How to search crystals that contain silicon for a target minimum direct gap

We have 13 crystals that contain silicon, and we want to find one with a minimum direct gap of 1.274 eV, within 0.200 eV. The minimum direct gap is calculated with HSE06 in VASP 6.6.1, one candidate at a time. The atomic positions and cell shapes come from an earlier relaxation with PBEsol.

Before we start, it helps to look at the known mean atomic mass of each candidate, listed below.

| candidate | mean atomic mass (u) |
|---|---|
| Ti2SiSnO8 (Pmmm) | 30.88 |
| GaCuSi2O6 (C2/c) | 28.54 |
| LiAlSi (half-Heusler) | 20.67 |
| K2Si4O9 (P-1) | 22.30 |
| WSiGe (P3_212) | 94.85 |
| HfTiSi2O8 (I-4m2) | 34.21 |
| SnSiO4 (F-43m) | 35.13 |
| Si3SnO8 (P3) | 27.58 |
| Si11Ge (Pmm2) | 31.80 |
| Ge2SiN4 (P2_1/m) | 32.77 |
| Si7Ge9 (Pm) | 53.14 |
| SiO2 (rutile) | 20.03 |
| SiGe (Pm) | 50.36 |

Earlier calculations on crystals that contain silicon show a trend that guides our choice: crystals of this kind with a higher mean atomic mass mostly have a smaller minimum direct gap.

1. To begin, we calculate SiO2 and obtain a minimum direct gap of 7.610 eV.
2. Since the value exceeds the target, the next candidate should have a higher mean atomic mass. The calculation for WSiGe, whose mean atomic mass is 94.85 u, gives 0.965 eV.
3. Too low. So the next pick has a lower mean atomic mass. Si7Ge9, with 53.14 u, gives 0.929 eV.
4. Here the rule of thumb fails: Si7Ge9 takes us away from the target. The mean atomic mass is a useful guide, but not the only thing that counts. We go on to the next step. Since the value is too low, a crystal with a lower mean atomic mass is chosen next. This is SiGe, with 50.36 u, and it gives 1.221 eV.

SiGe meets the target with 1.221 eV. The search took four runs.